Which of the crystals of four elements has the wanted volume per atom

Which of 11 crystals of four elements comes to a volume per atom of 18.596 Å³, give or take 0.600 Å³? To find out, LDA calculations in GPAW are run for one candidate at a time.

For each candidate, the table gives the mean atomic mass, which is known in advance.

```
candidate	structure	mean atomic mass (u)
AlGaCu2S4	I-42m	44
Ca4SiI2Br2	P-42m	67
Sr2ZrSnO6	P4/mmm	48
TiTaCN	P4/mmm	64
MgHg2SeS2	P3m1	95
Ga3InTeSe3	P3m1	86
Be2SiSnN4	I-4	28
Mg2Cu2SnSb	P-4m2	69
Zr3Mo3C2N4	P3m1	53
LiIn2AgSe4	I-4	83
ScNbPb2O6	Amm2	65
```

Earlier results for crystals of four elements show that those with a higher mean atomic mass mostly have a larger volume per atom, and this guides the choice of candidates.

The first candidate is Zr3Mo3C2N4, with a calculated volume per atom of 10.880 Å³.

That is too low, so a crystal with a higher mean atomic mass is chosen next: Mg2Cu2SnSb, whose mean atomic mass is 69 u. It gives 18.628 Å³.

The result lies within the allowed deviation from the target, and this crystal ends the search.